We look for the strain along [1-100] under uniaxial stress that brings the transverse strain of AsI3 (R-3) to 0.208 %, with a tolerance of 0.020 %, using r2SCAN+D3(BJ) calculations in VASP. Calculations are possible at -1.6, -0.8, +0.8 and +1.6 %, but not at any setting in between.

At +1.6 %, the first calculation gives -0.157 %. Our value is too low. It is known that a crystal that is stretched in one direction usually shrinks across it, so the search continues with +0.8 %. This gives -0.093 %.

Not far enough yet, so the next run goes further, to -0.8 %. The result is 0.084 %. A linear estimate from the last two runs puts the target at about -1.92 %. The nearest setting we can use is -1.6 %, giving 0.219 %. As this falls within the tolerance, we stop the search, having made four runs in total.